Suppose we need SrMgVO4 (I4mm) with a density of 4.58 g/cm³, within 0.02 g/cm³. Which pressure achieves this? Calculations with PBE in the unnamed plane-wave code will tell. Calculations are available only at the following settings: 0, 5, 10 and 15 GPa.

We begin at 10 GPa and obtain 4.70 g/cm³. Physics tells us that pressure raises the density. With the current value too high, the search moves to 5 GPa, which gives 4.57 g/cm³. Since this result is within the tolerance of the target, no further run is needed.